# A crystal with the wanted elastic constant C12 among crystals that contain chromium

Task: among 10 crystals that contain chromium, locate one whose elastic constant C12 lies within 5.00 GPa of 209.37 GPa. Each candidate gets its own SevenNet-0 calculation in SevenNet 0.13.0. The volumes per atom of the candidates come from earlier calculations and are listed below.

```
candidate   structure  volume per atom (Å³)
LaYCr2O6       P4/mmm                  11.8
Sr2HfCrO6       Fm-3m                  12.8
NbCrC2           R-3m                  10.0
V2CrWN4         P-3m1                   9.1
Ti4Cr2CN        P-3m1                  12.5
CrAu3      Cu3Au type                  17.4
ZrCrCN            R3m                  10.7
Nb2CrFe        P4/mmm                  14.4
CrMoB2         I4_1md                   9.4
LaCrPO         P4/nmm                  17.2
```

Among crystals that contain chromium, a larger volume per atom mostly goes with a lower elastic constant C12, according to earlier results. The search uses this to pick candidates.

We start with CrMoB2 and get 223.41 GPa. Since the value is too high, we try NbCrC2, which has a larger volume per atom (10.0 Å³). Result: 211.25 GPa. The result meets the target of 209.37 GPa, so this crystal is the answer.